**Selecting from crystals that contain calcium by bulk modulus**

Task: among 8 crystals that contain calcium, find one whose bulk modulus is 39.62 GPa, within 4.00 GPa. The bulk modulus comes from SevenNet-0 calculations in SevenNet, done one at a time. Previous calculations provide the formation energy for all candidates:

| candidate | formation energy (eV/atom) |
|---|---|
| CaAlAsO (P6_3mc) | −1.8123 |
| SrCaInPd2 (Cc) | −0.6888 |
| Ca3GeP (Pm-3m) | −0.6654 |
| SrCaMg2O8 (P-1) | −1.7502 |
| CaLaAlO4 (I4mm) | −3.2248 |
| SrCaGe2O6 (P4/mmm) | −2.2218 |
| Ca3PF3 (Pm-3m) | −2.6289 |
| CaMnFeP2 (I-4m2) | −0.8318 |

Earlier results for crystals that contain calcium show that those with a higher formation energy mostly have a lower bulk modulus. This guides the choice of the next candidate. For a start, CaLaAlO4 is taken. Its bulk modulus is 146.06 GPa. The value lies above the target, so the next candidate needs a higher formation energy. CaMnFeP2, with −0.8318 eV/atom, gives 82.84 GPa. That is too high, so the next candidate has a higher formation energy: Ca3GeP, with −0.6654 eV/atom. It gives 40.88 GPa. This is the crystal the search was aiming for.